The density of MgSiN2 (R3m) was to be brought to 2.97 g/cm³, within 0.02 g/cm³, by choosing the biaxial strain in the (0001) plane. Each run used rSCAN in VASP. Runs were possible only at -3, -1.5, 0, +1.5 and +3 %.

At 0 %, the first run gave 3.11 g/cm³. It is known that stretching a crystal usually lowers its density. Because the current value was too high, +3 % was chosen next. It gave 2.96 g/cm³. The result fell inside the tolerance, so no further runs were made. The search took two runs.